## The pressure required for a chosen density in TiNbV2O8 (P2/m)

The problem is to find the pressure at which the density of TiNbV2O8 (P2/m) reaches 5.165 g/cm³, within 0.007 g/cm³. Calculations with LDA in SIESTA are used to answer it. The admissible settings for a run are 0, 2.5, 5 and 7.5 GPa. No other values can be treated.

At 2.5 GPa, the initial run gives 5.114 g/cm³. We know from physics that pressure raises the density. With the present value too low, the appropriate next setting is 7.5 GPa, and the calculation there gives 5.210 g/cm³. Drawing a straight line through the two most recent points, we expect the target at roughly 5.2 GPa. The closest setting we can use is 5 GPa. It gives 5.162 g/cm³. This agrees with the target within the tolerance, and the search concludes.